## Thickness of a film with (10-10) faces and the ionisation energy of CdTe (wurtzite)

At which thickness of a film with (10-10) faces does the ionisation energy of CdTe (wurtzite) reach 5.257 eV, within 0.007 eV? Calculations with PBEsol in CP2K answer this. Before these calculations, the structures were relaxed with a different method, r2SCAN. The calculations can be done at 4, 7.9, 11.9 and 15.9 Å only.

At 4 Å, the first run yields 5.392 eV. The search started from an extreme setting. That run gave a value that was too high. All remaining settings therefore lie on one side. The next choice was 7.9 Å, which gave 5.314 eV. The step helped but was too small. Going on to 15.9 Å gives 5.254 eV. The value falls within the tolerance. The search took three runs in all.